For TiTaW2Mo4 (P4/mmm), the density is to be brought to 12.897 g/cm³ within 0.020 g/cm³ by choosing the biaxial strain in the (001) plane. Runs use PBEsol in GPAW. No setting other than 0, +0.75, +1.5 and +2.25 % can be run.

At +1.5 %, the first calculation gives 12.783 g/cm³.

The value so far is too low. Since stretching a crystal usually lowers its density, the next setting is 0 %, on the side this points to. It gives 13.034 g/cm³.

A straight line through the last two runs reaches the target at about +0.82 %. The nearest available setting, +0.75 %, gives 12.909 g/cm³.

This lies close enough to the target of 12.897 g/cm³, and the search stops after three runs.